Our task is to find the pressure for which the lattice parameter b of Sn2Se6C (C222) comes to 12.972 Å, allowing a deviation of 0.010 Å. The calculations are done with PBE in VASP 6.6.1. The calculations can only be run at the following settings: 0, 1.5, 3 and 4.5 GPa.

A first run at 0 GPa returns 13.084 Å. The result so far is too high. Since pressure usually shortens the lattice parameters, the next setting should lie on the side that corrects this, so we ran 3 GPa, which gave 12.901 Å. The last two runs define a straight line, and it meets the target at about 1.8 GPa. Since 1.5 GPa is the nearest setting we can use, we run there and find 12.978 Å. This result meets the target within the tolerance, so we stopped the search at this point.